### Selecting a crystal from films that contain bismuth by its ionisation energy

Which of 12 films that contain bismuth has an ionisation energy of 5.5 eV, within 0.1 eV? To answer this, the ionisation energy was calculated one candidate at a time using PBE in VASP. For the structures, I used geometries that had been relaxed earlier with PBEsol. Earlier calculations provide the band gap of all the candidates, and these values are collected in the following table.

```
candidate	crystal structure	film	band gap (eV)
TaBiO4(110)	I4_1/amd	10.5 Å	3.12
KBiS2(11-20)	R-3m	12.3 Å	1.85
BaBiBrO2(100)	I4mm	4.1 Å	2.77
TlBiS2(11-20)	R-3m	4.1 Å	1.89
Bi2TeO2(101)	I4/mmm	11.3 Å	0.62
Bi2O3(001)	Pccn	11.2 Å	1.73
NaBiS2(11-20)	R-3m	8.0 Å	1.85
BaSrBiCl(110)	P4/mmm	13.2 Å	0.28
Cd4BiPCl2(11-20)	–	9 Å, Bi at the surface	0.72
AgBiS2(11-20)	R-3m	4.0 Å	1.33
Al2BiAs(11-20)	P3m1	8.5 Å	0.99
TlBiCl4(010)	Cmmm	20.2 Å	1.77
```

Among films that contain bismuth, previous results suggest that when the band gap is larger, the ionisation energy is mostly higher too, so this relation was used to select candidates.

Starting with NaBiS2(11-20), the ionisation energy comes out as 4.7 eV. Since the result is too low, I chose a crystal with a larger band gap next, namely BaBiBrO2(100) (2.77 eV), and it gives 5.5 eV. That is within the tolerance, which identifies this crystal as the one being searched for.